## Adjusting the pressure to set the density of ScAlO3 (C2/c)

Calculations with SevenNet-l3i5 in SevenNet 0.13.0 were made to find at which pressure the density of ScAlO3 (C2/c) would come to 4.344 g/cm³, with a tolerance of 0.010 g/cm³. Calculations could be performed at 0, 4, 8 and 12 GPa, and at these settings alone.

The value obtained in the first run, at 0 GPa, was 4.106 g/cm³. The current result was too low. As pressure raises the density, the setting was moved to 8 GPa, where the value came out at 4.264 g/cm³.

A linear estimate from the last two runs placed the target near 12.1 GPa. The run was made at the nearest available setting, 12 GPa, and gave 4.338 g/cm³. With this value inside the tolerance, the search was complete after three runs.